Among 12 crystals that contain iron, one is to be found whose net spin moment per atom equals 0.392 μB within a tolerance of 0.080 μB. The candidates are calculated one after another, with AM05 in Quantum ESPRESSO. All structures used here had been relaxed beforehand, with r2SCAN.

The density of states near the Fermi level of each candidate is known from earlier calculations and is listed in the table below.

```
candidate    structure  DOS within 0.2 eV of the Fermi level (states/eV per atom)
MnFeP            P-62m                                                      0.682
Sr2ZrFeO6        Fm-3m                                                      0.366
MnFeSb           P-62m                                                      0.661
AlInFe4B4         Cmmm                                                      0.500
Sr2HfFeO6        Fm-3m                                                      0.375
Fe2CoNi3Pt2       Pmmm                                                      0.715
Fe3Co2Pt         P-3m1                                                      1.171
FeCoPdPt          Pmmm                                                      0.846
FeNi2Pd            R3m                                                      1.265
Fe3Co2Ni         P-3m1                                                      1.213
MnFeBi           P-62m                                                      0.974
MnFeAs           P-62m                                                      0.596
```

The selection is guided by earlier results for crystals that contain iron, in which a higher density of states near the Fermi level mostly accompanies a larger net spin moment per atom.

The first candidate is MnFeP, and its net spin moment per atom is found to be 1.401 μB. A value above the target calls for a crystal with a lower density of states near the Fermi level. The choice falls on Sr2ZrFeO6 (0.366 states/eV per atom), which yields 0.200 μB. Drawing a straight line through the two most recent results places the target near a density of states near the Fermi level of 0.417 states/eV per atom. The candidate closest to this is Sr2HfFeO6 (0.375 states/eV per atom), which yields 0.200 μB. As the result is too low, AlInFe4B4 is taken next, its density of states near the Fermi level of 0.500 states/eV per atom being higher. The calculation gives 0.516 μB. On the basis of the results obtained and the rule used to guide the search, the required crystal is expected to have a density of states near the Fermi level between 0.375 states/eV per atom and 0.500 states/eV per atom. None of the candidates not yet calculated falls within this interval. The closest value found is that of AlInFe4B4, 0.516 μB, and the search is therefore ended after four runs.